For Na4SeS (P4/mmm), we search for the biaxial strain in the (001) plane that gives a volume per atom of 25.0 Å³ within 0.1 Å³. The calculations use PBEsol in VASP 6.6.1. Calculations are possible at -2, -1, 0, +1 and +2 % and at no intermediate or further settings.

The search begins at 0 %, where the result is 24.3 Å³.

So far the result is too low, and stretching a crystal usually gives it more volume. The search therefore continues with +1 % and obtains 24.6 Å³.

From a linear estimate through the last two runs, the target lies at about +2.3 %. The closest setting we can use is +2 %, which gives 25.0 Å³.

This is close enough to the target of 25.0 Å³, which ends the search after three runs.